### Band gap of La2SO2 (P-3m1) as a function of shear strain between [11-20] and [1-100]

We determine, with PBE in Quantum ESPRESSO 7.5, the shear strain between [11-20] and [1-100] at which La2SO2 (P-3m1) attains a band gap of 2.857 eV to within 0.009 eV. Calculations are available only at 0, +2.25, +4.5 and +6.75 %.

We begin at 0 % and obtain 3.042 eV. An end setting was tried first, and its result exceeded the target. Settings on one side are left, so +4.5 % is run next, yielding 2.929 eV. The last two results, joined by a straight line, meet the target near +7.4 %. At +6.75 %, the closest available setting, the value is 2.852 eV. The result lies within tolerance, so the search stops after three runs.